The aim is to identify which of 15 crystals of three elements has a minimum direct gap of 3.166 eV, within 0.200 eV. The minimum direct gap is calculated for one candidate at a time with TASK in VASP 6.6.1. The geometries were taken from an earlier relaxation with r2SCAN. For guidance, the mean atomic mass of every candidate, known in advance, is tabulated below.

```
candidate         structure  mean atomic mass (u)
LiGaTe2                P3m1                    83
NaNbO3                 P4mm                    33
Al5GaP6                P3m1                    33
ScInN2                 Pmmn                    47
AlGa4N5               I-4m2                    38
HfRuTe         half-Heusler                   136
InPO4              I4_1/amd                    35
BaSrGe         half-Heusler                    99
SrCaSb               I4/mmm                    83
Al5GaN6                P3m1                    24
KZnF3      cubic perovskite                    32
Zn2TeSe               I-42d                    84
ZnWN2              P6_3/mmc                    69
B7P2N5                I-4m2                    15
KNbO3                   R3m                    36
```

In earlier results for crystals of three elements, the mean atomic mass and the minimum direct gap mostly move in opposite directions: a higher mean atomic mass goes with a smaller minimum direct gap. This trend is used in selecting the next candidate.

The search begins with KZnF3, giving 8.630 eV. Since the value was above the target, HfRuTe was tried next, with a higher mean atomic mass of 136 u. The result was 0.736 eV. Joining the last two results by a straight line, the target corresponds to a mean atomic mass of approximately 104 u. The calculation for BaSrGe, the nearest remaining candidate at 99 u, gave 0.826 eV. As the last result is too low, ZnWN2, with a lower mean atomic mass (69 u), was calculated next and gave 2.022 eV. A linear estimate from the last two points places the target near a mean atomic mass of 40 u. The closest remaining candidate is AlGa4N5, at 38 u, which yielded 3.242 eV. The result lies within the tolerance, and the crystal is taken as the one that was looked for.